We look for the share of Zr replaced by Pb at which ZrHfCN (R3m) has a lattice parameter c of 16.1526 Å. A difference of 0.0100 Å is allowed. The runs use r2SCAN in the unnamed code. The available settings are 0, 6.25, 12.5 and 25 %. Runs at any other setting are not possible.

The first setting is 0 %. It gives 16.0258 Å. The first setting lies at the end of the range. Its value is too low. So the search continues on the one side that is left, with 6.25 %. This gives 16.0700 Å. A straight line through the last two runs reaches the target at about 17.9 %. The nearest available setting is 12.5 %. It gives 16.1574 Å. This is close enough to 16.1526 Å. The search ends after three runs.